Among 15 crystals of space group P-43m that contain tellurium, we seek one whose shear modulus equals 18.29 GPa within 0.70 GPa, evaluating the candidates one after another with PET-OMat-S in UPET.

The mean nearest-neighbour distance of each candidate is known from earlier calculations and is listed in the following table.

```
candidate  mean nearest-neighbour distance (Å)
MgCd3Te4                                 2.840
MgBe3Te4                                 2.529
Mn3ZnTe4                                 2.719
Cd4TeSe3                                 2.720
Cd4Te3S                                  2.713
MnCd3Te4                                 2.787
MgZn3Te4                                 2.703
Mg3Ag2Te4                                2.842
Mg4TeSe3                                 2.636
Hg4TeSe3                                 2.746
Cd4TeS3                                  2.625
Hg4Te3Se                                 2.801
Hg4TeS3                                  2.652
Zn4TeSe3                                 2.522
Na2Cd3Te4                                2.944
```

The choice of candidates was guided by earlier results for crystals of space group P-43m that contain tellurium, in which a larger mean nearest-neighbour distance mostly came with a lower shear modulus.

Starting with MgBe3Te4, the calculated shear modulus is 25.41 GPa.

To bring the result down, we choose a crystal with a larger mean nearest-neighbour distance, MgZn3Te4 at 2.703 Å, which gives 18.13 GPa.

That places it within the tolerance, and the search concludes after two runs.